## Finding the share of C replaced by Ge that gives SiC (wurtzite) a chosen lattice parameter c

We want to know at which share of C replaced by Ge the lattice parameter c of SiC (wurtzite) reaches 6.193 Å, within 0.070 Å. We answer this with r2SCAN calculations in the unnamed code. Runs are available at 0, 16.7, 50, 83.3 and 100 % and at no other settings.

A first calculation at 16.7 % returns 5.277 Å. The result is lower than wanted. Which way to move is not yet known from one run, so the next calculation is at 83.3 %. It gives 6.207 Å.

The result is close enough to the target of 6.193 Å, and no further runs are needed. An interpolation between the runs suggests that the value would be exactly 6.193 Å at about 82.3 %.